NaCl (rock salt): lattice parameter a against pressure

Search over pressure for NaCl (rock salt). Goal: lattice parameter a = 5.71 Å within 0.01 Å. Runs: PBE, CP2K. Runs are available only at 0, 1, 2, 3 and 4 GPa.

The first calculation, at 2 GPa, gives 5.57 Å.

The result is too low, and pressure usually shortens the lattice parameters. That points to 1 GPa, which was run next and gives 5.63 Å.

From a linear fit to the last two runs, target near -0.3 GPa. Closest setting 0 GPa gives 5.70 Å.

That meets the tolerance. No further runs needed.

Run list, in order of execution:

| pressure (GPa) | a (Å) |
|---|---|
| 2 | 5.57 |
| 1 | 5.63 |
| 0 | 5.70 |